I search for the biaxial strain in its plane that brings the ionisation energy of MgSnP2S6 (single layer) to 5.960 eV ± 0.010 eV, calculating with r2SCAN in GPAW 26.7.0. Runs are available at -1.6, -0.8, 0, +0.8 and +1.6 % and at no other settings.

The first run, at 0 %, gives 5.884 eV.

That is too low, and one run does not show which way to go, so I try +0.8 %. It gives 5.954 eV. That is within the tolerance, so the search ends here.